Looking for a target defect formation energy among point defects in crystals that contain lithium

The goal: among 12 point defects in crystals that contain lithium, find a defect formation energy of 3.775 eV. Within 0.400 eV is fine. The defect formation energy comes from PBE, run in VASP, candidate by candidate. Here is what earlier calculations give for the outward shift of the neighbours of each candidate.

```
candidate   crystal structure                                                     defect  mean outward shift of neighbours (Å)
LiNbGeO5                 Pnma                        Li-on-Nb antisite, cell of 32 atoms                                 0.005
KLiTa2O6                 Pmm2                               Ta vacancy, cell of 29 atoms                                 0.347
LiAl2Ni               Heusler                               Ni vacancy, cell of 31 atoms                                 0.013
NaLiAg6                  C2/m                        Ag-on-Na antisite, cell of 32 atoms                                -0.039
LiO                  P6_3/mmc                                O vacancy, cell of 31 atoms                                -0.149
Li6ZnO4              P4_2/nmc          Zn-on-Li antisite (site 2 of 2), cell of 44 atoms                                 0.087
RbLiCu2Te2              P-3m1                        Cu-on-Li antisite, cell of 24 atoms                                -0.092
LiTi2SbS6                  R3                 Ti vacancy (site 1 of 2), cell of 29 atoms                                 0.038
KLiTi4O8                F-43m                  O vacancy (3-fold site), cell of 27 atoms                                 0.243
LiPd2Sn               Heusler                        Sn-on-Li antisite, cell of 32 atoms                                -0.012
LiHO                        –                         H vacancy, sheet, cell of 23 atoms                                 0.158
LiInMo3O8                P3m1  O vacancy (next to 1 In, 1 Li and 2 Mo), cell of 25 atoms                                -0.065
```

We look at earlier results for point defects in crystals that contain lithium. Those with a larger outward shift of the neighbours mostly show a higher defect formation energy. So we choose with that in mind. Start with the Cu-on-Li antisite in RbLiCu2Te2. It comes out at 1.597 eV. That's below the target. We go for a larger outward shift of the neighbours: the Sn-on-Li antisite in LiPd2Sn, with -0.012 Å. Result: 1.353 eV. The rule of thumb didn't hold for the Sn-on-Li antisite in LiPd2Sn. Its result is further from the target. The outward shift of the neighbours alone doesn't decide it. We carry on. To raise the result, we chose the Zn-on-Li antisite in Li6ZnO4, whose outward shift of the neighbours is larger (0.087 Å). This gives 3.547 eV. This crystal fits. The search ends here.